Among 11 crystals of space group Amm2 that contain germanium, we look for one with a longitudinal speed of sound of 6.10 km/s, within 0.20 km/s. The longitudinal speed of sound is calculated with PET-OMAD-S using UPET, for one candidate after another.

We start from the mean atomic mass, which is known for all candidates. It is listed here:

```
candidate    mean atomic mass (u)
Ti10SiGe5                      54
Ti2Pd3WGe3                     91
Ti2VPd3Ge3                     76
La2CdGe                       116
Ca2AgGe                        65
Ti2Pd3MoGe3                    81
ZrMoSi2Ge2                     65
Ba2Ge5Sn                       95
W2SiGe3                       102
Mo2Si3Ge                       58
V2Si3Ge                        43
```

Since earlier results for crystals of space group Amm2 that contain germanium show that a higher mean atomic mass mostly goes with a lower longitudinal speed of sound, we can use the mean atomic mass to guide the choice.

First we calculate Ba2Ge5Sn and obtain 3.22 km/s.

Below the target: a lower mean atomic mass is needed, and Ti10SiGe5, at 54 u, gives 6.23 km/s.

With this result the search ends: this crystal is the one that was looked for.